This search looks for the biaxial strain in the (001) plane giving Sc5InN6 (P2/m) a mean nearest-neighbour distance of 2.2629 Å, with a tolerance of 0.0010 Å. Each run is a PBE calculation in the unnamed code. Runs can only be done at 0, +0.8, +1.6 and +2.4 %. Nothing in between is available.

Starting at 0 %, the result is 2.2461 Å. Because stretching a crystal usually moves its atoms apart, and the current value is too low, +0.8 % is the setting to try next. It gives 2.2548 Å.

A straight line through the last two runs reaches the target at about +1.54 %. The nearest setting available is +1.6 %, which gives 2.2635 Å. This meets the target of 2.2629 Å to within the tolerance, and the search ends.